Calculations with PBE+D3(BJ) in SIESTA are used to find a strain along [1-100] under uniaxial stress for CuCl (wurtzite). At that setting, the transverse strain should equal 0.917 % within 0.090 %. Only the settings -2, -1, +1 and +2 % can be computed. Values between them are not available.

We begin at +1 %. The result is -0.463 %. So far the result is too low. It is known that a crystal that is stretched in one direction usually shrinks across it. The search therefore moves to -1 %. The value there is 0.422 %. On a linear estimate, the target lies at about -2.1 %. The nearest setting we can use is -2 %. There the value is 0.858 %. This is within the tolerance. No further run is needed.